Calculations with AM05 (SIESTA 5.4.2) were used to establish which strain along [001] under uniaxial stress brings the transverse strain of GeSn2N4 (P2_1/m) to -0.72 %, with a tolerance of 0.07 %. Only the settings -2, -1, +1 and +2 % were accessible in the calculations.

A value of 0.37 % is obtained in the first run, at -1 %. Because a crystal that is stretched in one direction usually shrinks across it, a result that is too high points to +1 % as the next setting. That run gives -0.38 %.

The linear estimate based on the last two runs is about +1.9 %. Running at the nearest available setting, +2 %, yields -0.74 %. With this value inside the tolerance, the search is complete.